### Finding a crystal with a given Young's modulus among crystals of four elements

Among 15 crystals of four elements, the task is to identify a crystal whose Young's modulus equals 204.5 GPa within 20.0 GPa. Each candidate in turn is calculated with PET-OMat-S in UPET 0.3.1.

The following table collects the volume per atom of every candidate, taken from earlier calculations.

| candidate | structure | volume per atom (Å³) |
|---|---|---|
| CsFeMoP2 | I-4m2 | 23.053 |
| TiAl12WMo2 | P-1 | 15.279 |
| Al4AsP2N | R3m | 18.741 |
| InAu2PdSb | P3m1 | 22.389 |
| Rb4CuPBr3 | P-6m2 | 42.123 |
| Mg3SnPb2Se6 | C2/m | 25.099 |
| MnZnCdS3 | Imm2 | 22.667 |
| CoNiPtRu | Pmmm | 12.867 |
| HfWMo2N4 | P2/m | 10.532 |
| Ti2VCN2 | P3m1 | 9.484 |
| AlHgSbSe | R3m | 30.402 |
| Nb4MoCN4 | R3m | 11.035 |
| Cs2Cu2IBr5 | Fmm2 | 34.581 |
| Mg5CdTe5Se | P31m | 33.503 |
| SnPbSeO2 | P4/mmm | 18.925 |

Earlier results suggest a useful rule for crystals of four elements: where the volume per atom is larger, the Young's modulus is mostly lower. The search followed this rule in choosing candidates.

For Ti2VCN2, the first candidate, the Young's modulus is 391.6 GPa. This is too high, so a crystal with a larger volume per atom is tried next: InAu2PdSb, whose volume per atom is 22.389 Å³. It gives 29.8 GPa. By a linear estimate from the last two runs, the target lies at a volume per atom of about 16.158 Å³. The calculation for the nearest remaining candidate, TiAl12WMo2 with 15.279 Å³, gives 212.1 GPa. The result agrees with the target of 204.5 GPa within the tolerance, and the search among the crystals ends here.